Selecting a crystal from crystals that contain lanthanum by its mean nearest-neighbour distance

This part of the report searches 12 crystals that contain lanthanum for one with a mean nearest-neighbour distance of 2.3641 Å, within 0.0500 Å, and the mean nearest-neighbour distance of each candidate is calculated in turn with LDA in GPAW 26.7.0. Each candidate is listed below together with its mean atomic mass, which was known in advance.

```
candidate   structure  mean atomic mass (u)
RbLaF4           R-3m                    50
LaH3            Fm-3m                    35
LaYGa2O6        I-42m                    46
LaCd        CsCl type                   126
LaTe        rock salt                   133
LaTiAlGeO6      F-43m                    38
LaYAl4          F-43m                    56
LaCu2          P6/mmm                    89
LaGa3Pd         I-4m2                    91
LaPdPb2        P4/mmm                   165
LaRu2Si2       I4/mmm                    79
La2ZrS2N2       P-6m2                    66
```

The choice of candidates was guided by earlier results for crystals that contain lanthanum, which show that those with a higher mean atomic mass mostly have a larger mean nearest-neighbour distance as well. I started with La2ZrS2N2, and its mean nearest-neighbour distance comes out as 2.4563 Å. The value is above the target, so the search moves to a candidate with a lower mean atomic mass. This is LaYAl4, whose mean atomic mass is 56 u, and it gives 2.9450 Å. Contrary to the rule of thumb, the result for LaYAl4 went away from the target, showing that the mean atomic mass is not all that counts, and so the search carries on. Because the last result is too high, LaTiAlGeO6 was taken next, as its mean atomic mass of 38 u is lower, and the calculation gives 2.0259 Å. From a linear estimate based on the last two results, the target lies at a mean atomic mass of about 45 u. I therefore chose LaYGa2O6, the nearest remaining candidate with 46 u, which gives 2.0385 Å. The value is below the target, so the search moves to a candidate with a higher mean atomic mass. This is RbLaF4, whose mean atomic mass is 50 u, and it gives 2.3984 Å. As this falls within the allowed deviation from 2.3641 Å, this crystal is the one that was sought, and the search stopped here.